### Tuning the density of Y2AlAuTe5 (P3m1) through the biaxial strain in the (10-10) plane

Calculations with rev-vdW-DF2 in VASP are used to find the biaxial strain in the (10-10) plane at which Y2AlAuTe5 (P3m1) has a density of 6.24 g/cm³, to within 0.01 g/cm³. The choice is limited to 0, +0.8, +1.6 and +2.4 %, because runs were possible only at these settings.

We start at +1.6 %, which gives 6.32 g/cm³. Up to this point the value was too high. It is known that stretching a crystal usually lowers its density, so the search moved to +2.4 % and obtained 6.24 g/cm³. The result lies close enough to 6.24 g/cm³ to count as a match, and the search stopped here.